Adjusting the pressure until SrZr3O6 (R32) has the wanted mean nearest-neighbour distance

The task is to find the pressure at which SrZr3O6 (R32) has a mean nearest-neighbour distance of 2.0881 Å, within 0.0010 Å. I use PBEsol calculations in Quantum ESPRESSO for it. The available runs cover 0, 5, 10 and 15 GPa, with nothing in between.

I start at 0 GPa and get 2.0987 Å.

At this point the result is too high, and pressure usually brings the atoms closer together. That points to 10 GPa, and the run there gives 2.0792 Å.

A straight line through the last two results points to about 5.4 GPa. I run 5 GPa, the closest setting available, and it gives 2.0888 Å.

This meets the target 2.0881 Å within the tolerance, so no further runs are needed.